Which of 10 crystals with the Heusler structure that contain gold has a mean nearest-neighbour distance of 2.8414 Å, within 0.0100 Å? We calculate the mean nearest-neighbour distance for one candidate at a time, with r2SCAN in the unnamed code. The mean atomic mass of every candidate is already known:

```
candidate  mean atomic mass (u)
MgScAu2                  115.80
Ni2AuSn                  108.27
Al2CoAu                   77.47
AlCu2Au                   87.76
TmInAu2                  169.42
Zn2AgAu                  108.90
Zn2AuPd                  108.54
ScZn2Au                   93.17
AuPd2Sn                  132.13
Zn2CuAu                   97.82
```

In earlier results for crystals with the Heusler structure that contain gold, the mean nearest-neighbour distance mostly rises with the mean atomic mass, so a higher mean atomic mass points to a larger mean nearest-neighbour distance. This guides our choice.

The first candidate is MgScAu2, with a mean nearest-neighbour distance of 2.8795 Å. That is too high, so the next crystal should have a lower mean atomic mass: Ni2AuSn, with 108.27 u. It gives 2.6558 Å. Draw a straight line through the last two results: it reaches the target at a mean atomic mass of about 114.52 u. Among those left, Zn2AgAu with 108.90 u is nearest. Its result is 2.7205 Å. Here the search finds nothing. Going by the results and by the rule that guided the search, the mean atomic mass of the wanted crystal should lie between 108.90 u and 115.80 u. No untried candidate has a mean atomic mass in that range. Of all results, the one for MgScAu2 came closest, at 2.8795 Å.